## Determination of the biaxial strain in the (001) plane at which HfNiSi (half-Heusler) attains a specified volume per atom

This record addresses the following question: at which biaxial strain in the (001) plane does the volume per atom of HfNiSi (half-Heusler) reach 15.510 Å³, within 0.020 Å³? The answer is determined by calculations with PET-OMat-S in UPET 0.3.1. The search is restricted to the computed settings, namely -2.25, -1.5, -0.75 and 0 %.

The search begins at 0 %, where the result is 15.999 Å³. As stretching a crystal usually gives it more volume, and the value obtained so far was too high, the search continued with -1.5 %. The result was 15.673 Å³. On a straight line through the last two results, the target lies at approximately -2.25 %. At -2.25 %, the closest available setting, the value is 15.514 Å³. This value lies within the tolerance of the target, and the search stops after three runs.